The strain along [001] under uniaxial stress at which Si3Sn2C3 (Cm) reaches a target volume per atom

We search for the strain along [001] under uniaxial stress that sets the volume per atom of Si3Sn2C3 (Cm) to 15.45 Å³ within 0.01 Å³. Each run uses r2SCAN in VASP. Calculations are available only at 0, +0.75, +1.5 and +2.25 %.

Our first run uses 0 % and returns 15.34 Å³. The result to date is too low. The next step follows from the fact that stretching a crystal usually gives it more volume. Setting +0.75 % gives 15.39 Å³. A linear estimate from the last two runs points to about +1.65 %. We run the closest available setting, +1.5 %. This yields 15.45 Å³. The target, 15.45 Å³, is thus met within the tolerance. In total the search took three runs.